Among 8 films with (10-10) faces, we want one with an ionisation energy of 5.197 eV, accepting a deviation of up to 0.060 eV. The candidates are run one by one with LDA in VASP. The crystal structures were relaxed beforehand with PBE, a different method from the one used for these values.

For each candidate, the band gap is known from previous calculations, as listed below.

```
candidate	crystal structure	film	band gap (eV)
ZnO(10-10)	wurtzite	5.7 Å	1.29
ScInS3(10-10)	P6_3/mmc	14.4 Å	0.77
AgHF2(10-10)	R-3m	8.9 Å	0.76
InSb(10-10)	wurtzite	16.2 Å	0.21
InAs(10-10)	wurtzite	11.3 Å	0.44
GaN(10-10)	wurtzite	5.6 Å	1.73
BP(10-10)	wurtzite	11.1 Å	0.51
SiGe3(10-10)	P6_3mc	10.4 Å, H-capped	0.68
```

For films with (10-10) faces, previous results suggest that the band gap and the ionisation energy tend to rise together: a larger band gap mostly means a higher ionisation energy. The search makes use of this.

1. The search begins with InSb(10-10), with an ionisation energy of 4.722 eV.
2. This falls short of the target. A candidate with a larger band gap is needed, and BP(10-10), with a band gap of 0.51 eV, gives 5.223 eV.

This crystal meets the target within the tolerance, so no further candidates were needed after two runs.